Tuning the volume per atom of CdSe (wurtzite) by biaxial strain in the (0001) plane

At which biaxial strain in the (0001) plane does the volume per atom of CdSe (wurtzite) come to 28.038 Å³, within 0.050 Å³? Calculations with PBEsol in GPAW answer this. Runs are available only at the following settings: -1.6, -0.8, 0, +0.8 and +1.6 %.

The search starts at +1.6 %, which gives 28.497 Å³.
At this point the value is too high. We know that stretching a crystal usually gives it more volume. Following that, the next choice is 0 %, and the result is 28.015 Å³.
The result lies within the tolerance, and the search is finished.